Data for Cd2TeS (P3m1): longitudinal speed of sound against share of S replaced by Se

For Cd2TeS (P3m1), the share of S replaced by Se is to be found at which the longitudinal speed of sound equals 3.837 km/s to within 0.010 km/s. The question is answered by calculations with Stillinger-Weber, using LAMMPS. No settings other than 0, 33.3, 66.7 and 100 % were considered in the calculations.

At 66.7 %, the first run yields 3.770 km/s. The value is too low. Since one run does not show which way to go, a second run is made at 0 %. It gives 3.906 km/s. A linear estimate through the last two results gives about 34 %. The closest available setting, 33.3 %, is used next and yields 3.837 km/s. The deviation from the target is within the tolerance. The search was therefore closed.